Finding the strain along [1-100] under uniaxial stress that gives WSeS (P-3m1) a chosen density

Which strain along [1-100] under uniaxial stress gives WSeS (P-3m1) a density of 9.107 g/cm³, within 0.020 g/cm³? We find out by calculation with GFN1-xTB in tblite. Runs are available only at -2.4, -1.2, 0, +1.2 and +2.4 %.

The search starts at +1.2 %, which gives 9.018 g/cm³.
So far the value is too low. We know that stretching a crystal usually lowers its density. The search therefore moves to -1.2 %. The result is 9.172 g/cm³.
A straight line through the last two runs reaches the target at about -0.2 %. The nearest available setting is 0 %. It gives 9.096 g/cm³.
The result is close enough to 9.107 g/cm³. The search is complete after three runs.